To see where the density of CsRbO2 (Pmmn) comes to 4.23 g/cm³ within 0.05 g/cm³, I varied the share of Cs replaced by Na and calculated each case with PBEsol in VASP 6.6.1. The settings available to me are 0, 16.7, 66.7, 83.3 and 100 %, and nothing in between.

Starting at 66.7 %, I got a value of 3.64 g/cm³. The value was below the target. Since a single run doesn't show the direction, I made a second one at 0 %, which gave 4.42 g/cm³.

A straight line through the last two runs reaches the target at about 16 %. The nearest setting I could use was 16.7 %, and it gave 4.20 g/cm³. That falls within the tolerance, so I did not need further runs. It took three runs in all.